### Adjustment of pressure toward a set volume per atom for YPtSb (half-Heusler)

The aim was to find the pressure at which the volume per atom of YPtSb (half-Heusler) reached 22.323 Å³, within 0.020 Å³. Calculations with LDA in Quantum ESPRESSO 7.5 were used. Runs were possible only at 0, 0.5, 1, 1.5 and 2 GPa.

Run 1 was made at 0 GPa and gave 22.635 Å³. The last value came out too high. As pressure lowers the volume per atom, the appropriate side was clear, and 0.5 GPa produced 22.543 Å³. A straight line through the last two runs reached the target at about 1.70 GPa. The nearest available setting, 1.5 GPa, gave 22.361 Å³. The direction was right, the step too small. The next run, at 2 GPa, gave 22.273 Å³. The search ended without a match. Neighbouring settings 1.5 GPa and 2 GPa bracketed 22.323 Å³, yet both missed the tolerance. 1.5 GPa came nearest with 22.361 Å³, and a straight line between the two results crossed the target near 1.72 GPa.